### Locating the share of S replaced by Se that yields the required Debye temperature in Cu2HgSiS4 (I-42m)

Runs with PBEsol in the unnamed plane-wave code are used to determine the share of S replaced by Se at which Cu2HgSiS4 (I-42m) has a Debye temperature of 298.69 K, within 3.00 K. Runs can be carried out at 0, 25, 50, 75 and 100 %, and nowhere in between.

At 25 %, the first calculation gives 280.34 K.
Too low, but with only one point the direction is unclear. A second run at 50 % gives 261.87 K.
A linear estimate from the last two runs puts the target at roughly 0 %. The closest setting available is 0 %, and it gives 299.95 K.
The result is within the tolerance, and no further runs are needed.

The table below gives every run, in chronological order.

| share replaced (%) | elastic Debye temperature (K) |
|---|---|
| 25 | 280.34 |
| 50 | 261.87 |
| 0 | 299.95 |